At what share of La replaced by Lu does the formation energy of La2Zr2O7 (Fd-3m) reach −3.551 eV/atom, to within 0.006 eV/atom? This is answered with a series of PBEsol calculations in the unnamed plane-wave code. The permitted settings are fixed at 0, 25, 50 and 75 %, and no other values can be requested.

A first calculation at 75 % returns −3.487 eV/atom. The first run used a setting at the end of the available range, and its result was too high. Only settings on one side therefore remain, and the next to try is 25 %, which gives −3.540 eV/atom. The change was in the right direction but too small, so we go further, to 0 %, which yields −3.568 eV/atom. The workflow reports no suitable setting. The target, −3.551 eV/atom, falls between the results of the adjacent settings 0 % and 25 %, and neither is within the tolerance. 25 % is the closer, giving −3.540 eV/atom. A linear estimate puts the crossing at about 15 %.

Each run discussed in this section appears in the table below, listed in the order in which it was made.

<table>
<tr><th>share replaced (%)</th><th>formation energy (eV/atom)</th></tr>
<tr><td>75</td><td>−3.487</td></tr>
<tr><td>25</td><td>−3.540</td></tr>
<tr><td>0</td><td>−3.568</td></tr>
</table>